# Target ionisation energy: a search among films that contain strontium

Among 10 films that contain strontium, we want one whose ionisation energy is 4.235 eV, within 0.100 eV. The ionisation energy is calculated for each candidate in turn, with PBEsol in VASP 6.6.1. The mean nearest-neighbour distance for each candidate is already known from earlier calculations:

```
candidate	crystal structure	film	mean nearest-neighbour distance (Å)
SrF2(010)	Pnma	3.8 Å	2.3650
BaSrZr2O6(100)	I-42m	5.8 Å	2.1024
Sr2Si(110)	Pnma	8.6 Å	3.0767
KSr2AsI2(11-20)	P-6m2	9.0 Å	3.1549
Sr2ZrHfO6(100)	I4/m	11.5 Å	2.1134
SrS(110)	–	8 Å, Sr at the surface	2.8638
Sr2HfTiO6(100)	I4/m	11.2 Å	2.0406
CsSrBr3(001)	Pnma	8.1 Å	3.0554
BaSrI2F2(010)	P2_1/m	9.1 Å	2.6668
SrCd2SbP(11-20)	P3m1	4.5 Å	2.7214
```

Earlier work on films that contain strontium gives a useful rule of thumb: larger mean nearest-neighbour distance, mostly lower ionisation energy. That is what steers the next pick.

The first candidate is Sr2HfTiO6(100), and its ionisation energy comes out at 6.235 eV.

Since the value is too high, we try BaSrI2F2(010), which has a larger mean nearest-neighbour distance of 2.6668 Å. Result: 5.965 eV.

Above target, so on to Sr2Si(110), where the mean nearest-neighbour distance is larger (3.0767 Å). It gives 2.516 eV.

The straight line through the two most recent results hits the target at about 2.8724 Å in mean nearest-neighbour distance. Nearest remaining is SrS(110), at 2.8638 Å, giving 4.207 eV.

That matches the target of 4.235 eV, and the search ends with this crystal.